## Looking for the pressure that gives BP (zinc blende) the wanted density

Looking for the pressure that puts the density of BP (zinc blende) at 3.14 g/cm³ to within 0.02 g/cm³, using PBEsol calculations in the unnamed plane-wave code. The available settings are limited to -2, -1, 0, 0.9, 2.1, 4.5, 9, 15, 22.5 and 30 GPa, and the answer must be sought among these.

The first run, at −2 GPa, gives 2.97 g/cm³. With the value too low and knowing that pressure raises the density, we step over to 2.1 GPa. That run gives 3.04 g/cm³. Drawing a straight line through the last two points puts the target near 7.96 GPa. So next is 9 GPa: 3.15 g/cm³. This falls within the tolerance of the target, and the search ends after three runs.